### Finding the pressure that gives BeSO4 (I-4) a chosen change in volume per atom

The change in volume per atom of BeSO4 (I-4) is to be brought to -25.4 %, within 0.8 %, by varying the pressure. Each run is a PBEsol calculation in VASP 6.6.1. Runs are possible only at the following settings: 4, 8, 12 and 16 GPa.

The first run, at 4 GPa, gives -10.6 %. The value from the first run, taken at an end of the range, is too high. This leaves the settings on one side only, and 12 GPa comes next, giving -22.2 %. Drawing a straight line through the last two results puts the target near 14.2 GPa. The run at 16 GPa, the nearest setting, gives -25.8 %. That is within the tolerance. The search stops here, after three runs.

The table lists every run, in order of execution.

| pressure (GPa) | change in volume (%) |
|---|---|
| 4 | -10.6 |
| 12 | -22.2 |
| 16 | -25.8 |